# Determination of the pressure that gives CaO (rock salt) a specified shortest interatomic distance

For CaO (rock salt), the pressure is sought at which the shortest interatomic distance equals 2.362 Å within a tolerance of 0.003 Å. The shortest interatomic distance is calculated with PBEsol using the unnamed plane-wave code. Calculations are available only at -1, 0, 0.3, 0.7, 1.5, 3, 5, 7.5 and 10 GPa.

Starting at 7.5 GPa, the calculation gives 2.338 Å. Because pressure usually brings the atoms closer together, a value that is too low points to 3 GPa as the next setting. This run gives 2.364 Å. This lies within the tolerance, and no further runs are required.